Goal: find the pressure at which the bulk modulus of TiAl3 (I4/mmm) reaches 124.1 GPa, within 1.0 GPa. We run PBEsol calculations in VASP 6.6.1. The only settings we can calculate are 0, 1.5, 3 and 6 GPa.

Starting point 0 GPa. Result: 111.6 GPa. The first run uses a setting at the edge of the range and falls short. With settings left on one side only, the search moves to 1.5 GPa, which yields 117.5 GPa. We fit a straight line to the last two runs, which hits the target near 3.2 GPa. The run at 3 GPa, closest to that, gives 123.6 GPa. The value is close enough to 124.1 GPa, so the search closes after three runs.

All runs so far appear here in order:

```
pressure (GPa),bulk modulus (GPa)
0,111.6
1.5,117.5
3,123.6
```